### Selecting from crystals of space group I4/mmm that contain germanium by Fermi velocity

The search covers 11 crystals of space group I4/mmm that contain germanium. For each candidate, VASP 6.6.1 calculates the Fermi velocity with PBEsol. The target is 3.8 ×10⁵ m/s, with a tolerance of 0.4 ×10⁵ m/s.

The table below gives the known mean atomic mass of each candidate.

```
candidate  mean atomic mass (u)
Si2Ge                     42.93
SiGe2                     57.78
TaGe2                    108.74
CaGe2                     61.78
Cu3Ge                     65.82
Ge                        72.63
TaGe3                     99.71
NbGe3                     77.70
MoGe2                     80.40
TiGe2                     64.38
TaNiGe2                   96.23
```

Earlier results for crystals of space group I4/mmm that contain germanium show that those with a higher mean atomic mass mostly have a lower Fermi velocity. This guides the choice of candidates. The first calculation is for Si2Ge. The Fermi velocity is 14.3 ×10⁵ m/s. This result is too high. The next candidate therefore has a higher mean atomic mass. It is TaNiGe2, with a mean atomic mass of 96.23 u. Its result is 2.8 ×10⁵ m/s. The result lies below the target. The search moves to a lower mean atomic mass. The next candidate is MoGe2, with 80.40 u. It yields 4.0 ×10⁵ m/s. The sought crystal has been found. No further candidates are checked.